**BaCaHf2O6 (P4/mmm): adjusting pressure to reach a set minimum direct gap**

Runs with PBE in FLEUR MaX-R8.1 search for the pressure that brings the minimum direct gap of BaCaHf2O6 (P4/mmm) to 3.81 eV, within 0.01 eV. The available settings are 0, 3, 6 and 9 GPa, and nothing in between can be run.

The first run, at 0 GPa, gives 3.71 eV. Already at an end of the range, the first run gave a value that is too low. That leaves settings on one side only. Next is 3 GPa, which gives 3.75 eV.

Going the same way, the search continues at 9 GPa. Result: 3.81 eV. That is within the tolerance of the target, so the search ends.